This search goes through 12 crystals that contain phosphorus to find one with a maximum zone-centre phonon frequency without LO shift of 285.48 cm⁻¹ within 10.00 cm⁻¹. The calculations use PW91 in SIESTA 5.4.2, one crystal at a time.

The table below gives the mean nearest-neighbour distance of the candidates, as obtained in earlier calculations.

| candidate | structure | mean nearest-neighbour distance (Å) |
|---|---|---|
| GaInSbP | Pmm2 | 2.576 |
| AlInP2 | P-4m2 | 2.453 |
| In2SbP | R3m | 2.672 |
| Sc2PCl3 | P4/mmm | 2.541 |
| TaPF | Cmmm | 2.299 |
| Al3P2N | I-4m2 | 2.191 |
| In2AsP | R-3m | 2.823 |
| KHfPBr2 | P-6m2 | 2.742 |
| GaInP2 | P-4m2 | 2.465 |
| BaPI | Cc | 2.931 |
| AgP2 | P2_1/c | 2.322 |
| WP | WC type | 2.477 |

The choice of candidates is guided by earlier results for crystals that contain phosphorus, in which a larger mean nearest-neighbour distance mostly came with a lower maximum zone-centre phonon frequency without LO shift. The search begins with WP. Its calculated maximum zone-centre phonon frequency without LO shift is 390.38 cm⁻¹. That is above the target, so we choose In2SbP, whose mean nearest-neighbour distance of 2.672 Å is larger. It gives 283.66 cm⁻¹. Since this is within the tolerance of the target, no further crystals need to be examined.